AgGaS2 (I-42d): setting the band gap by way of the share of Ga replaced by Al

Using PBEsol in Quantum ESPRESSO 7.5, we look for the share of Ga replaced by Al that brings the band gap of AgGaS2 (I-42d) to 1.82 eV, within 0.04 eV. We're limited here, because the only settings available for a run are 0, 25, 50, 75 and 100 %.

Our opening run at 75 % yields 1.55 eV.

We're too low, and we need a second point to see the trend, so we run at 100 %. The result is 1.81 eV. That result is within the tolerance, and the search ends.